Search among crystals that contain aluminium for a crystal with a prescribed band gap

The aim was to identify, among 13 crystals that contain aluminium, a crystal whose band gap is 0.87 eV to within 0.20 eV, with each candidate calculated in turn by WC in PySCF. The crystal structures used in these calculations had previously been relaxed at the PBEsol level.

The table below gives the known mean atomic mass for all candidates.

| candidate | mean atomic mass (u) |
|---|---|
| Al2S3 (R-3c) | 30 |
| AlGaBiSb (P3m1) | 107 |
| YAl3N4 (P-43m) | 28 |
| AlRu (CsCl type) | 64 |
| LaAlO3 (R-3c) | 43 |
| Al3InSb4 (P-43m) | 85 |
| Sc3AlN4 (P-43m) | 27 |
| Ga3AlN4 (P-43m) | 37 |
| AlSb (zinc blende) | 74 |
| ScAlN2 (P-4m2) | 25 |
| AlGaBi2 (P3m1) | 129 |
| Al2B2PN3 (P3m1) | 19 |
| AlBN2 (P3m1) | 16 |

Earlier results for crystals that contain aluminium show that those with a higher mean atomic mass mostly have a smaller band gap. This guides the choice among the candidates.

1. Calculated first, Al2S3 has a band gap of 2.41 eV.
2. As the result is too high, AlSb was taken next because of its higher mean atomic mass, 74 u, and it gives 1.13 eV.
3. A linear estimate from the last two results places the target near a mean atomic mass of 83 u. The closest remaining candidate is Al3InSb4, with 85 u. It gives 0.82 eV.

Al3InSb4 reaches 0.82 eV and thus meets the target, after a total of three runs.